We're looking through 13 crystals that contain cobalt for a density of states near the Fermi level of 0.49 states/eV per atom, with a tolerance of 0.05 states/eV per atom. The density of states near the Fermi level of each candidate is calculated with LDA in GPAW as we go. For every candidate, we already know the mean atomic mass, listed here:

| candidate | mean atomic mass (u) |
|---|---|
| MnCoIrGe (F-43m) | 94.68 |
| TaCo2 (cubic Laves) | 99.61 |
| CoNiPtSi6 (Imm2) | 53.47 |
| Co2ReSi (Heusler) | 83.04 |
| MnFe2Co (P4/mmm) | 56.39 |
| ZnCoO2 (P-6m2) | 39.08 |
| CoNiOsSi6 (Imm2) | 52.93 |
| CoRuAs (P4/nmm) | 78.31 |
| Co3Cu2 (Immm) | 60.78 |
| Mg2Co3Ni3C2 (P-4m2) | 42.55 |
| CoIrRu (P3m1) | 117.41 |
| FeCoRhSi (F-43m) | 61.44 |
| Al6CoCu (P-6m2) | 35.55 |

Because earlier results for crystals that contain cobalt show a higher mean atomic mass mostly paired with a higher density of states near the Fermi level, the mean atomic mass guides which candidate to try.

1. We start with Co2ReSi, whose density of states near the Fermi level comes out as 1.68 states/eV per atom.
2. That is too high, so a crystal with a lower mean atomic mass comes next: Al6CoCu, with a mean atomic mass of 35.55 u. It gives 0.38 states/eV per atom.
3. Drawing a straight line through these two points, the target falls near a mean atomic mass of 39.57 u. Closest among the remaining crystals is ZnCoO2 (39.08 u), which gives 0.57 states/eV per atom.

Between 35.55 u and 39.08 u: that's the mean atomic mass the wanted crystal should have, judging by the results and the rule we followed. Unfortunately, none of the untried candidates has a mean atomic mass in that interval, so there's nothing left to pick. Of the three runs we made, the one that got nearest was for ZnCoO2, at 0.57 states/eV per atom.